**Exercise: adjusting the strain along [0001] under uniaxial stress to set the mean nearest-neighbour distance of InP (wurtzite)**

The task is to find the strain along [0001] under uniaxial stress at which InP (wurtzite) has a mean nearest-neighbour distance of 2.591 Å, within 0.001 Å. The calculations are carried out with PET-OMat-S in UPET 0.3.1. Calculations can only be run at the following settings: 0, +1.5, +3 and +4.5 %.

The first run, at 0 %, gives 2.578 Å.
At this stage the value is too low. We know that stretching a crystal usually moves its atoms apart, so we move to +1.5 % and obtain 2.582 Å.
A linear estimate from the last two runs puts the target at about +4.9 %. The nearest setting we can use is +4.5 %, giving 2.591 Å.
This is within the tolerance, so the search stops here.

The following table gathers the runs described above, listed in the order they were done.

| strain (%) | mean nearest-neighbour distance (Å) |
|---|---|
| 0 | 2.578 |
| 1.5 | 2.582 |
| 4.5 | 2.591 |